This search covers 11 crystals that contain antimony. The target is a minimum direct gap of 0.44 eV, within 0.01 eV, calculated with r2SCAN in VASP for one candidate at a time. The structures used were those relaxed previously with PBE+D3(BJ), a separate method.

The mean atomic mass is already known for each candidate and is listed below.

| candidate | structure | mean atomic mass (u) |
|---|---|---|
| Ga2BiSbTe6 | Pm | 123.58 |
| Sb4Te3S3 | Cm | 96.60 |
| Bi3SbSe6 | R3m | 122.25 |
| BiSbS3 | C2/m | 85.38 |
| Bi3SbS6 | R3m | 94.11 |
| InSbTeSe2 | R3m | 104.42 |
| Sb2S3 | C2/m | 67.94 |
| Bi3SbTe6 | R3m | 151.43 |
| In2Sb2Te3Se3 | R3m | 109.29 |
| InSbTe2S | R3m | 104.77 |
| BiSbS3 | P2_1/m | 85.38 |

The choice is guided by earlier results for crystals that contain antimony: in these, a higher mean atomic mass mostly accompanies a smaller minimum direct gap. Starting with Ga2BiSbTe6, the result is 0.39 eV. This is too low, so a crystal with a lower mean atomic mass is taken next: Bi3SbSe6, whose mean atomic mass is 122.25 u. It gives 0.27 eV. The result for Bi3SbSe6 moved away from the target, contrary to the rule of thumb. The mean atomic mass therefore does not decide the matter alone. The search continues. As the value is below the target, InSbTe2S is tried next, having a lower mean atomic mass (104.77 u). It yields 0.44 eV. This crystal is the one sought, and the search ends here.